Screening crystals that contain tin for a target minimum optical phonon frequency

The search covers 12 crystals that contain tin and looks for a minimum optical phonon frequency of 53.3 cm⁻¹, allowing 2.0 cm⁻¹. Candidates are calculated singly with PBEsol, using GPAW 26.7.0.

Each candidate's bulk modulus has been calculated before, and the table below summarizes these results.

```
candidate,structure,bulk modulus (GPa)
Sn3SeS2,P-3m1,59
GeSnO4,Cmmm,217
GeSnTeSe,Pmm2,43
GeSn,wurtzite,54
GeSn2C,Pmm2,75
Ge3Sn,P-6m2,60
Si5Sn3,Cmm2,68
CuAgSn,I4/mmm,90
Ge5Sn3,P-43m,56
Ge2SnTe2Se,P3m1,45
Ga2CdSnAs4,I-42m,62
CsSn2AsBr2,P-6m2,31
```

For crystals that contain tin, a higher bulk modulus has mostly been found together with a higher minimum optical phonon frequency in earlier results. The search uses this to decide which candidate to calculate next.

The first calculation, for Ge5Sn3, yields 50.3 cm⁻¹. Since the result lies below the target, a crystal with a higher bulk modulus is taken next: Ga2CdSnAs4, at 62 GPa, which gives 53.9 cm⁻¹. This crystal satisfies the target within the tolerance, which ends the search after two runs.